At which shear strain between [100] and [010] does the mean nearest-neighbour distance of MnNiPd2 (Pmm2) reach 2.5648 Å, within 0.0020 Å? We answer this with calculations using PBEsol in Quantum ESPRESSO 7.5. Runs can be done at 0, +1.8, +3.6 and +5.4 %, and at no other setting.

The first run, at 0 %, gives 2.5741 Å. The result of the first run, made at the edge of the range of settings, was above the target. This leaves settings on one side only. Of these, +3.6 % is run next, with the result 2.5609 Å. The linear estimate from the last two runs is about +2.5 %. At +1.8 %, the nearest available setting, the result is 2.5696 Å. Settings +1.8 % and +3.6 % bracket the target of 2.5648 Å, yet both results lie outside the tolerance, and no setting exists between them. The best available result is therefore 2.5609 Å, obtained with +3.6 %. Drawing a straight line between the two results gives about +2.8 % as the point where the target would be reached.